### Finding the biaxial strain in the (0001) plane that gives Ga2TeSe (R3m) a chosen density

Here the task is to find the biaxial strain in the (0001) plane that brings the density of Ga2TeSe (R3m) to 5.39 g/cm³, with a tolerance of 0.01 g/cm³. The runs are done with MACE-MPA-0+D3(BJ) in MACE. I can only run the calculation at -1.5, -1, -0.5 and 0 %, so I will restrict the search to these settings.

To start, I take 0 % and get 5.33 g/cm³. So far the result is too low, and I know that stretching a crystal usually lowers its density. That points me to -0.5 %. It gives 5.36 g/cm³. If the value changed linearly, the target would be reached at about -1.00 %. The closest available setting is -1 %. It gives 5.40 g/cm³. This is close enough to the target of 5.39 g/cm³, and the search ends after three runs.

Here I summarise all of the runs above, keeping the order in which I made them.

```
strain (%)  density (g/cm³)
0                      5.33
-0.5                   5.36
-1                     5.40
```